## Dependence of the band gap of Al2O3 (R-3c) on the biaxial strain in the (0001) plane

The question here is which biaxial strain in the (0001) plane gives Al2O3 (R-3c) a band gap of 7.051 eV, within 0.050 eV. It is answered by a series of HSE06@PBE calculations in GPAW 26.7.0. Before these calculations, the structures had been relaxed with PBE. Calculations are available only at the settings -2, -1, 0, +1 and +2 %.

The search begins at 0 %, where the result is 7.686 eV. The first result exceeds the target. To learn which way the value changes, a second run is made at -1 %, and it yields 7.915 eV.

From the last two runs, a linear estimate puts the target at roughly +2.8 %. At +2 %, the nearest setting available, the result is 7.059 eV. That result is within the tolerance, and the search is complete after three runs.

The following table summarizes every run in the order in which it was performed.

| strain (%) | band gap (eV) |
|---|---|
| 0 | 7.686 |
| -1 | 7.915 |
| 2 | 7.059 |